### A search among crystals that contain indium for a prescribed estimated Vickers hardness

From a pool of 10 crystals that contain indium, one candidate at a time is calculated with PET-OMAD-S+D3(BJ) in UPET, with the goal of finding an estimated Vickers hardness of 4.4 GPa to within 0.1 GPa.

For each candidate, the bulk modulus is already available from earlier calculations and is reported below.

```
candidate         structure  bulk modulus (GPa)
AlGaInN3               P2_1              175.17
Al2In4B2Sb3As5           Pm               65.99
In5SbAs2P2            I-4m2               59.39
Al5In2As6P               Cm               70.20
AlGaInSbAs2              C2               60.09
Al4InP5                 R3m               83.39
InP                wurtzite               69.68
GaInAs2              Pmn2_1               62.89
AlIn3P4               P-4m2               73.95
InAs            zinc blende               58.05
```

Among crystals that contain indium, previous calculations show that a higher bulk modulus generally accompanies a higher estimated Vickers hardness. The selection is informed by this correlation.

We begin with AlIn3P4, for which the estimated Vickers hardness is 4.9 GPa.

The result is above the target, so Al2In4B2Sb3As5, with a lower bulk modulus of 65.99 GPa, is calculated next and gives 4.4 GPa.

The result agrees with 4.4 GPa within the tolerance, so this crystal is the one sought.